What we set out to find was the biaxial strain in the (0001) plane that brought the minimum direct gap of MoN2 (P-6m2) to 5.82 eV within 0.03 eV, using M11 calculations in VASP. The structures we used had already been relaxed with r2SCAN, a different method from the one used here. Only the settings 0, +0.75, +1.5 and +2.25 % are admissible for the calculations.

At 0 %, the starting point, the calculation gave 5.92 eV. That first run, at the outermost setting, gave a value that was too high. Nothing lay past it, so we went the other way to +0.75 %, and the result was 5.75 eV. We ran out of settings without a match. The neighbouring settings 0 % and +0.75 % bracketed 5.82 eV, yet both results missed the tolerance. Of the two, +0.75 % came closest, at 5.75 eV. Drawing a straight line between them put the target at roughly +0.44 %.